We search for the pressure that gives CaCuO2 (P4/mmm) a c-axis phonon-limited resistivity at 300 K of 212.9 μΩ cm within 10.0 μΩ cm. The c-axis phonon-limited resistivity at 300 K is calculated with PBEsol in the unnamed plane-wave code. Only the settings 0, 5, 10 and 20 GPa are available for calculation.

A first calculation at 0 GPa gives 237.8 μΩ cm.

At the starting setting, which lies at one end of the range, the value came out too high. All remaining candidates lie on one side of this setting. Of these, 5 GPa was run next. Its result is 180.7 μΩ cm.

The search stops at the neighbouring settings 0 GPa and 5 GPa. The target of 212.9 μΩ cm lies between the two results. Neither of them is within the tolerance. We report 0 GPa as the closest, with 237.8 μΩ cm. A straight-line estimate between the two gives about 2.2 GPa.